### Protocol: setting the density of NaS (P6_3/mmc) through the pressure

The question here is which pressure gives NaS (P6_3/mmc) a density of 2.28 g/cm³, to within 0.02 g/cm³. Calculations with optB88-vdW, run in CP2K, are used to answer it. Calculations are available only at the following settings: 0, 2, 4 and 6 GPa.

Run 1 is made at 0 GPa. It gives 2.05 g/cm³. Because pressure raises the density, a result that is too low tells us which side to search next. The protocol takes 2 GPa and obtains 2.18 g/cm³. A linear estimate from the last two points puts the target near 3.5 GPa, so the run is made at 4 GPa, the closest setting available, and gives 2.29 g/cm³. The result lies close enough to the target of 2.28 g/cm³, and the search stops after three runs.